This record addresses the following question: at which share of Si replaced by Ge does the band gap of SiO2 (P4_12_12) reach 4.46 eV, within 0.09 eV? The answer is determined by calculations with PBE in VASP 6.6.1. Calculations are available only at the following settings: 0, 25, 50, 75 and 100 %.

Starting at 75 %, the value obtained is 3.61 eV. The result lies below the target. To establish the direction, a second calculation is performed at 50 %, which yields 4.22 eV. The direction was correct, but the target was not yet reached. At 25 %, the result is 4.65 eV. The search ends without a match. Settings 25 % and 50 % are neighbours, and their results bracket 4.46 eV, yet both fall outside the tolerance. Linear interpolation places the target at roughly 36 %. The nearest result is that of 25 %, namely 4.65 eV.